The aim is a Debye temperature of 197.51 K for PbSe (rock salt), within 0.90 K, by changing the share of Se replaced by Te. Each setting was calculated with PBEsol, using Quantum ESPRESSO. Since the calculations can only be done at 0, 25, 50, 75 and 100 %, the question really comes down to which of these settings gets closest.

I started at 100 %, which gives 185.84 K. Starting at an extreme setting has a useful consequence here: the value was too low, so every remaining candidate lies on the same side. The next run used 75 % and returned 189.20 K. This is closer, but still short of the target. So I went on to 50 %, which gives 193.35 K. The last two points, joined by a straight line, hit the target at about 25 %. The nearest setting to that is 25 %, which comes out at 197.99 K. This is close enough to the target of 197.51 K, and the search ends after four runs.

The table below collects all of these runs, in the sequence in which they were carried out.

| share replaced (%) | elastic Debye temperature (K) |
|---|---|
| 100 | 185.84 |
| 75 | 189.20 |
| 50 | 193.35 |
| 25 | 197.99 |